# Finding the strain along [100] under uniaxial stress that gives MgTiCo6C2 (P4/mmm) its target transverse strain

At which strain along [100] under uniaxial stress does the transverse strain of MgTiCo6C2 (P4/mmm) come to −0.48 %, within 0.05 %? We answer this with PBEsol runs in the unnamed plane-wave code. The only settings we can calculate are -2, -1, +1 and +2 %.

Starting point +1 %. Result: −0.23 %. The value so far is too high. Since a crystal that is stretched in one direction usually shrinks across it, the next run moves to +2 %, which gives −0.45 %. That is within the tolerance. The search takes two runs in total.